At which share of Ta replaced by Nb does the longitudinal speed of sound of TaRuSb (half-Heusler) reach 5.488 km/s, within 0.030 km/s? Calculations with PBEsol in VASP answer this. Calculations can be done at 0, 25, 50, 75 and 100 % and at no other setting.

Starting at 100 %, the result is 5.549 km/s.

A value that is too high at the outermost setting leaves a single direction open. The search therefore continues with 50 % and obtains 5.265 km/s.

The results at 50 % and 100 % enclose the target. The next run is therefore at 75 %, between them, and yields 5.400 km/s.

Both 75 % and 100 % miss 5.488 km/s, although the target lies between their results and no setting exists between them. The best available choice is 100 %, which gives 5.549 km/s. A linear estimate puts the crossing near 90 %.

The runs discussed so far appear in the table below, in chronological order.

```
share replaced (%)  longitudinal speed of sound (km/s)
100                                              5.549
50                                               5.265
75                                               5.400
```